Biaxial strain in the (0001) plane needed for a given density in HfTaFe4 (P6_3mc)

Target for HfTaFe4 (P6_3mc): density of 12.172 g/cm³, tolerance 0.030 g/cm³. The setting varied is biaxial strain in the (0001) plane. Calculations use PET-OMat-S in UPET 0.3.1. The grid of settings is fixed at -1.5, -0.75, 0, +0.75 and +1.5 %, so every run has to use one of these.

At 0 % the result is 11.965 g/cm³. As stretching a crystal usually lowers its density, a value that is too low calls for a step toward -1.5 %. That run gives 12.226 g/cm³.

Next setting -0.75 %, between -1.5 % and 0 %. Result: 12.096 g/cm³. No setting meets the target. -1.5 % and -0.75 % are neighbours, and 12.172 g/cm³ lies between their results, but neither result is within tolerance. The closest is -1.5 % at 12.226 g/cm³. A straight line between the two results reaches 12.172 g/cm³ at about -1.19 %.